The aim is to find the thickness of a film with (001) faces that brings the surface energy of NbNi4P2 (P4_2/mnm) to 1.856 J/m², within 0.010 J/m². Each run is a MACE-MPA-0 calculation in MACE 0.3.16. For reference, the available settings are 3.5, 5.3, 7 and 8.8 Å, and no others.

The first run, at 7 Å, gives 2.047 J/m². With the value too high and only one point so far, we add a run at 3.5 Å, which gives 1.855 J/m². The result meets the target within the tolerance, which ends the search after two runs.